I am looking for a crystal among 8 crystals that contain hafnium whose maximum zone-centre phonon frequency without LO shift is 887.80 cm⁻¹, within 20.00 cm⁻¹. Each candidate is calculated in turn with RPBE in SIESTA 5.4.2. Earlier calculations already give the mean nearest-neighbour distance for every candidate. These values are collected in the following table.

<table>
<tr><th>candidate</th><th>structure</th><th>mean nearest-neighbour distance (Å)</th></tr>
<tr><td>HfSiO4</td><td>F-43m</td><td>1.6961</td></tr>
<tr><td>HfMoN2</td><td>P-3m1</td><td>2.2440</td></tr>
<tr><td>HfSiC2</td><td>P-4m2</td><td>2.0229</td></tr>
<tr><td>Hf2Co</td><td>antifluorite</td><td>2.6951</td></tr>
<tr><td>HfN</td><td>rock salt</td><td>2.2884</td></tr>
<tr><td>HfPbO3</td><td>cubic perovskite</td><td>2.2672</td></tr>
<tr><td>HfSi3O8</td><td>Cmmm</td><td>1.8366</td></tr>
<tr><td>HfNbC2</td><td>P4/mmm</td><td>2.2896</td></tr>
</table>

Among crystals that contain hafnium, the mean nearest-neighbour distance and the maximum zone-centre phonon frequency without LO shift have mostly moved in opposite directions in earlier results: where the mean nearest-neighbour distance is larger, the maximum zone-centre phonon frequency without LO shift is usually lower. The search uses this as a guide.

The calculation for HfSiO4, the first candidate, gives 1038.88 cm⁻¹. That is too high, so the next candidate should have a larger mean nearest-neighbour distance: HfSi3O8, with 1.8366 Å. It gives 880.35 cm⁻¹. That matches the target of 887.80 cm⁻¹, and the search stops after two runs.